Searching crystals that contain magnesium for a target minimum direct gap

Here we go through 9 crystals that contain magnesium, calculating the minimum direct gap of one at a time with HSE06 in VASP, until one reaches 2.195 eV within 0.100 eV. Structure relaxation had been done separately, with r2SCAN. Below, each candidate is shown with its mean atomic mass, which is known beforehand.

| candidate | structure | mean atomic mass (u) |
|---|---|---|
| LiMgP | half-Heusler | 20.74 |
| MgCdHgSe3 | P3m1 | 95.70 |
| MgGeP2 | P-4m2 | 39.72 |
| MgSb2O6 | Cmmm | 40.42 |
| CaMg2AsN | P4/mmm | 35.52 |
| MgHg4Te5 | I-4m2 | 146.47 |
| MgZn3Te4 | Amm2 | 91.36 |
| MgTiSe3 | R-3 | 61.82 |
| MgScGaO4 | R3m | 29.00 |

The choice is guided by a trend seen in earlier results for crystals that contain magnesium: a higher mean atomic mass mostly means a smaller minimum direct gap. For MgScGaO4, the first candidate, the minimum direct gap is 4.993 eV. Too high, so we pick a higher mean atomic mass. For MgCdHgSe3, with 95.70 u, we get 1.151 eV. Linear estimation from the last two results points to a mean atomic mass of about 77.58 u. Next is MgZn3Te4, closest at 91.36 u, giving 2.154 eV. This crystal is the one we were looking for.